The question was which of 12 crystals that contain calcium has a band gap of 1.71 eV, within 0.10 eV. We calculated the band gap for one candidate at a time with AM05 in Quantum ESPRESSO 7.5. The crystal structures had been relaxed with PBEsol before these calculations.

Each candidate's mean atomic mass was available before the search:

```
candidate   structure  mean atomic mass (u)
CaAlPbBiO6      F-43m                 57.92
Ca2PbF6         P-3m1                 44.59
BaCa2Ti3O9       Cmmm                 33.67
CaCo2O6         P-31m                 28.22
CaTiPbBiO6      F-43m                 60.01
CaMnC2O6          R-3                 21.50
CaMg2As2        P-3m1                 47.71
CaCdC2O6          R-3                 27.25
CaZnO2           P3m1                 34.36
Ca2Y2Sb2C       P-6m2                 73.36
CaLaBi         I4/mmm                129.32
SrCaRu2O6        Imm2                 42.58
```

The choice followed earlier results for crystals that contain calcium, in which a higher mean atomic mass was mostly accompanied by a smaller band gap.

For SrCaRu2O6, the first candidate, the result was 0.00 eV. The value was below the target. We moved to a lower mean atomic mass and took CaMnC2O6 (21.50 u), which gave 2.07 eV. From a linear estimate through the last two results, the target lay near a mean atomic mass of 25.17 u. Of the candidates left, CaCdC2O6 came closest with 27.25 u. It gave 3.56 eV. The result of CaCdC2O6 moved away from the target despite its mean atomic mass, so the rule of thumb did not hold here. We continued. Since the result was too high, we chose CaZnO2, with a higher mean atomic mass (34.36 u). Its result was 1.65 eV. This was the crystal we were looking for, so the search ended after four runs.